At which biaxial strain in the (001) plane does the mean nearest-neighbour distance of AgI (zinc blende) come to 2.874 Å, to within 0.001 Å? Calculations with GFN1-xTB in tblite are used to answer this. Calculations are available only at the following settings: -3, -1.5, 0, +1.5 and +3 %.

A first calculation at -3 % returns 2.847 Å. So far the result is too low. It is known that stretching a crystal usually moves its atoms apart. The search therefore moves to 0 %, which yields 2.859 Å. From the last two runs, a linear estimate puts the target at about +3.8 %. Of the settings available, +3 % lies closest, and there the result is 2.874 Å. This is close enough to the target of 2.874 Å to satisfy the tolerance. The search therefore ends, having required three runs.

The following table records every run discussed here, in the sequence of execution.

| strain (%) | mean nearest-neighbour distance (Å) |
|---|---|
| -3 | 2.847 |
| 0 | 2.859 |
| 3 | 2.874 |